Which of the crystals that contain arsenic has the wanted volume per atom

Here the question is which of 9 crystals that contain arsenic gives a volume per atom of 24.69 Å³. A deviation of 0.40 Å³ is allowed. The volume per atom is calculated candidate by candidate, using PBEsol in VASP 6.6.1. The mean atomic mass is already available for all candidates. The table gives it.

```
candidate,structure,mean atomic mass (u)
In8As5P3,P2,86.63
Al5Sb2As2P,R3m,55.92
B4SbAs2P,R3m,43.23
Al2GaBAs4,P-42m,54.27
SrPd2SbAs,I4mm,99.43
Al3GaSb3As,R3m,73.86
NbMoAs2,Pmm2,84.67
Be2Pb2As3P,R3m,86.02
GeAs2CO,Cc,50.10
```

For crystals that contain arsenic, earlier results link two properties. When the mean atomic mass is higher, the volume per atom is mostly larger. The search follows this trend.

The search begins with B4SbAs2P. The volume per atom is 14.17 Å³.

The result is below the target. A crystal with a higher mean atomic mass is needed. In8As5P3 has a mean atomic mass of 86.63 u, and it gives 27.15 Å³.

The last two results define a straight line. That line meets the target at a mean atomic mass near 78.40 u. So Al3GaSb3As is next, at 73.86 u. It yields 27.49 Å³.

The result for Al3GaSb3As moved away from the target. This goes against the rule of thumb. So the mean atomic mass is not all that counts. The search goes on. Since the value lay above the target, the next candidate was Al5Sb2As2P, which has a lower mean atomic mass of 55.92 u, and its calculation returned 24.84 Å³.

The value lies within the tolerance. The crystal we wanted has been found.